This run series determines the pressure at which the lattice parameter b of BaTi2PbO6 (Amm2) reaches 5.503 Å, within 0.010 Å. Each run is a PBEsol calculation in Quantum ESPRESSO. Only the settings 0, 5, 10 and 20 GPa are available for runs.

At 0 GPa, the first run gives 5.630 Å.

The current value is too high. It is known that pressure usually shortens the lattice parameters. The search therefore moves to 10 GPa, which gives 5.505 Å. The result matches the target of 5.503 Å within the tolerance. No further runs are needed.